I am looking for a crystal among 11 crystals of space group P3m1 that contain hydrogen whose minimum direct gap is 1.33 eV, give or take 0.05 eV. Each candidate is calculated separately with PBEsol in VASP. From earlier calculations I already have the volume per atom of every candidate. They are listed here.

```
candidate      volume per atom (Å³)
SrAlGeH                       18.77
BaGaGeH                       20.43
BaGaSiH                       19.89
Ba4AlGa3Si4H4                 19.99
BaGaSnH                       23.12
SrAlSiH                       18.42
CsTiTlH6                      14.68
SrGaGeH                       18.58
SrAlSnH                       21.52
KLaMgH6                       11.34
Cd2H2BrClO2                   15.44
```

Earlier results for crystals of space group P3m1 that contain hydrogen show that those with a larger volume per atom mostly have a smaller minimum direct gap. This relation guides the choice among the candidates. The first candidate is CsTiTlH6, with a minimum direct gap of 1.60 eV. The value lies above the target, which points to a larger volume per atom. The next candidate is Cd2H2BrClO2, with 15.44 Å³, and it yields 1.58 eV. That is too high, so the next candidate should have a larger volume per atom. I chose SrAlSiH, whose volume per atom is 18.42 Å³. It gives 1.30 eV. That matches the target of 1.33 eV, and the search ends after three runs.